Among 11 crystals that contain copper, a crystal is sought whose effective hole mass lies within 0.030 mₑ of 0.228 mₑ. The effective hole mass is obtained candidate by candidate from PBE calculations in GPAW 26.7.0. All calculations start from structures that had previously been relaxed with PBEsol. The minimum direct gap of each candidate is known from earlier calculations and is listed below.

<table>
<tr><th>candidate</th><th>minimum direct gap (eV)</th></tr>
<tr><td>GaCu2BiSe4 (I-4)</td><td>1.0</td></tr>
<tr><td>AlInCu2O4 (P2/m)</td><td>1.1</td></tr>
<tr><td>Cu4BrCl3 (P3m1)</td><td>0.4</td></tr>
<tr><td>ScGaCu2Se4 (I-4)</td><td>1.1</td></tr>
<tr><td>TaCu3S4 (P-43m)</td><td>2.4</td></tr>
<tr><td>CaCu2SiTe4 (I-42m)</td><td>1.3</td></tr>
<tr><td>LiCuI2 (Pmn2_1)</td><td>2.1</td></tr>
<tr><td>Al3Cu2AgO6 (C2/m)</td><td>2.2</td></tr>
<tr><td>Cu8SO3 (P-42m)</td><td>0.7</td></tr>
<tr><td>Cu4I3Cl (Cm)</td><td>0.7</td></tr>
<tr><td>AlGaCu2Se4 (I-4)</td><td>0.5</td></tr>
</table>

Within crystals that contain copper, earlier results suggest that the effective hole mass is mostly larger where the minimum direct gap is larger. The candidates are chosen with this in mind. The search started from Cu8SO3, for which the calculated effective hole mass is 0.353 mₑ. The last result is too high, so a crystal with a smaller minimum direct gap was taken next: AlGaCu2Se4, with a minimum direct gap of 0.5 eV. It gave 0.215 mₑ. This crystal is therefore the one sought, and the search is concluded after two runs.